For Si2Ge (I-4m2), find the strain along [001] under uniaxial stress that gives a minimum direct gap of 0.86 eV, within 0.02 eV. Method HSE06@PBE, program GPAW. Relaxation of the structures was done earlier, with PBE. Runs are possible only at -2, -1, 0, +1 and +2 %.

The first setting, 0 %, gives 1.17 eV. Too high. A second run at +1 % shows which way to go. It gives 1.29 eV. A straight line through the last two results points to about -2.6 %. -2 % is the nearest setting and gives 0.86 eV. This is within tolerance, and the search ends after three runs.

All runs above are tabulated here in order of execution.

```
strain (%)  minimum direct gap (eV)
0                              1.17
1                              1.29
-2                             0.86
```